The target is a volume per atom of 16.3 Å³, with a tolerance of 0.4 Å³, among 9 crystals that contain hafnium. Each candidate is calculated separately with PBE in the unnamed plane-wave code. The following list gives the mean atomic mass of each candidate, known in advance.

\begin{tabular}{lr}
\hline
candidate & mean atomic mass (u) \\
\hline
Hf2H (R-3m) & 119.33 \\
La4HfO (F-43m) & 125.02 \\
Hf5C3 (P-6m2) & 116.06 \\
Hf2TaN2 (P-3m1) & 113.19 \\
HfNiO4 (P6/mmm) & 50.20 \\
Zr4HfC3 (I4/mmm) & 72.43 \\
NaHf (rock salt) & 100.74 \\
HfTeSe5 (P-6m2) & 100.14 \\
NaHf3NbBi3 (Pm-3m) & 159.79 \\
\hline
\end{tabular}

For crystals that contain hafnium, earlier results link a higher mean atomic mass to a larger volume per atom in most cases. This is used to pick the next candidate. For La4HfO, the first candidate, the result is 37.4 Å³. The result is above the target, so I moved to a crystal with a lower mean atomic mass, namely HfNiO4 at 50.20 u. It gives 9.8 Å³. From the last two results, the linear estimate is a mean atomic mass of about 67.82 u. Among those left, Zr4HfC3 is nearest with 72.43 u. It gives 16.0 Å³. This is close enough to 16.3 Å³, and the search ends here after three runs.